Which of 11 crystals of space group R-3m that contain oxygen has a minimum direct gap of 1.814 eV, within 0.060 eV? To answer this, the minimum direct gap is calculated for one candidate at a time with PBEsol in FLEUR. All crystal structures were relaxed beforehand with HSE06.

The table below gives the known mean atomic mass of each candidate.

| candidate | mean atomic mass (u) |
|---|---|
| GaAgO2 | 52 |
| LiInO2 | 38 |
| InAgO2 | 64 |
| ScAgO2 | 46 |
| NaGaO2 | 31 |
| AlAgO2 | 42 |
| ScAuO2 | 68 |
| AlCuO2 | 31 |
| LaCuO2 | 59 |
| LiScO2 | 21 |
| LiGaO2 | 27 |

For crystals of space group R-3m that contain oxygen, previous results indicate that the mean atomic mass and the minimum direct gap tend to move in opposite directions, a higher mean atomic mass mostly accompanying a smaller minimum direct gap. The next candidate is chosen with this in mind.

1. First, AlAgO2 is calculated, giving a minimum direct gap of 2.822 eV.
2. The value is too high. A crystal with a higher mean atomic mass is taken next, LaCuO2 (59 u), and gives 2.466 eV.
3. Too high, so the search moves to a higher mean atomic mass. ScAuO2, at 68 u, yields 1.860 eV.

This is the crystal sought, as its value is close enough to 1.814 eV.